The aim is to find which of 11 crystals of space group R-3c that contain oxygen has a transverse speed of sound of 2.99 km/s, within 0.03 km/s. The transverse speed of sound is calculated with SevenNet-l3i5 in SevenNet, one candidate at a time.

The table below gives the known mean atomic mass of every candidate.

```
candidate	mean atomic mass (u)
Sr3LiTaO6	49.7
In2O3	55.5
Sr4ZrO6	48.9
LiBiO3	52.8
NbCuO3	40.9
CuBiO3	64.1
Ga2O3	37.5
Al2O3	20.4
Co2O3	33.2
ScInO3	41.6
Ca4ZrO6	31.6
```

The search is guided by a trend seen in earlier results for crystals of space group R-3c that contain oxygen, where a higher mean atomic mass mostly comes with a lower transverse speed of sound.

Starting with LiBiO3, we obtain 2.79 km/s.

The value is below the target. The next candidate therefore has a lower mean atomic mass: Sr3LiTaO6, at 49.7 u, gives 2.90 km/s.

A straight line through the last two results puts the target at a mean atomic mass of about 47.2 u. Of the candidates left, Sr4ZrO6 (48.9 u) comes nearest, and it gave 2.97 km/s.

This crystal meets the requirement, and the search is complete after three runs.